Using PBEsol in GPAW 26.7.0, candidates from 16 films that contain silicon are calculated one after another to find a work function of 3.957 eV, within 0.050 eV.

The table below lists the mean nearest-neighbour distance for each candidate, taken from earlier calculations.

```
candidate        crystal structure                     film  mean nearest-neighbour distance (Å)
ZrTiSi4(110)                  F222                    4.2 Å                                2.463
CaSi2(11-20)                     –  12 Å, Ca at the surface                                2.603
WSi2(110)                   I4/mmm                    6.8 Å                                2.531
Y2AlSi2(100)                  Immm                    6.1 Å                                2.668
TiMoSi2Ge2(100)                 C2                    8.4 Å                                2.544
GeSiC2(11-20)                  R3m                    6.3 Å                                1.693
ZrHfCo4Si4(010)               C2/m                    7.4 Å                                2.322
CoNiSi4(100)                P4/nmm                    7.5 Å                                2.299
CaAlSi(11-20)                P-6m2                    8.4 Å                                2.669
LaMn2Si2(101)               I4/mmm                    3.7 Å                                2.475
Ti3VSi2(100)                     –   10 Å, V at the surface                                2.361
SrSi2(11-20)                  R-3m                    3.9 Å                                2.529
Mo2Si3Ge(010)                 Amm2                    4.6 Å                                2.520
TiCuSi(001)                      –   9 Å, Si at the surface                                2.535
HfSi2(001)                    Cmcm                    9.1 Å                                2.526
SiPbC2(11-20)                  R3m                    5.1 Å                                1.860
```

In earlier results for films that contain silicon, the work function is mostly smaller where the mean nearest-neighbour distance is larger. This is used to choose the next candidate.

The first candidate is TiCuSi(001), with a work function of 3.472 eV. With the result too low, CoNiSi4(100) is chosen for its smaller mean nearest-neighbour distance of 2.299 Å. It yields 5.042 eV. From a linear estimate through the last two results, the target lies near a mean nearest-neighbour distance of 2.462 Å. The closest remaining candidate is ZrTiSi4(110), at 2.463 Å, which gives 3.658 eV. Since the result is below the target, the next candidate has a smaller mean nearest-neighbour distance. The choice is ZrHfCo4Si4(010) (2.322 Å), which gives 4.637 eV. With the result too high, Ti3VSi2(100) is chosen for its larger mean nearest-neighbour distance of 2.361 Å. It yields 3.953 eV. This crystal is the one the search was looking for, found after five runs.